The goal is a shear modulus of 78 GPa, within 2 GPa. There are 14 crystals that contain gallium to choose from, and each is calculated with r2SCAN in the unnamed code only when needed. For each candidate, the formation energy was obtained in earlier calculations. The values are collected here.

\begin{tabular}{lr}
\hline
candidate & formation energy (eV/atom) \\
\hline
GaN (rock salt) & -0.1793 \\
GdGa3O6 (R3) & -2.4195 \\
Al2GaBiAs2 (P3m1) & -0.2960 \\
GaAlAs2 (P-4m2) & -0.5437 \\
ZnAlGaSiAs4 (I-4) & -0.4100 \\
GaAlP2 (P3m1) & -0.6271 \\
GaIn3Sb2P2 (Cmm2) & -0.2552 \\
ZnGa2CdCu2S6 (P1) & -0.7617 \\
YScGa2O6 (R3) & -2.8798 \\
AlGaAg2O4 (R-3m) & -1.7957 \\
GaAlAs2 (P4/mmm) & -0.1503 \\
GaIn3Sb2As2 (Fmm2) & -0.2908 \\
AlGaInAs3 (P6\_3mc) & -0.4543 \\
AlGaBN3 (P3m1) & -0.8647 \\
\hline
\end{tabular}

In earlier results for crystals that contain gallium, crystals with a higher formation energy mostly show a lower shear modulus. That is the rule used here to select candidates. The first candidate is AlGaAg2O4, with a shear modulus of 55 GPa. Since the result is too low, we pick a crystal with a lower formation energy, namely GdGa3O6 (-2.4195 eV/atom), and get 74 GPa. That is too low, so the next candidate should have a lower formation energy: YScGa2O6, with -2.8798 eV/atom. It gives 78 GPa. This crystal matches the target of 78 GPa within the tolerance, so it is the one we were looking for.